At which biaxial strain in the (0001) plane does the volume per atom of ScAlGa2O6 (R3) come to 9.599 Å³, within 0.020 Å³? We answer this with calculations using PBEsol in Quantum ESPRESSO 7.5. Only the settings -3, -2, -1 and 0 % were available for the calculations.

The search begins at 0 %, with a result of 9.836 Å³. The value so far is too high. Since stretching a crystal usually gives it more volume, the next setting should lie on the side that corrects this, so we try -2 %, which gives 9.595 Å³. The result is within the tolerance, so the search is complete after two runs in total.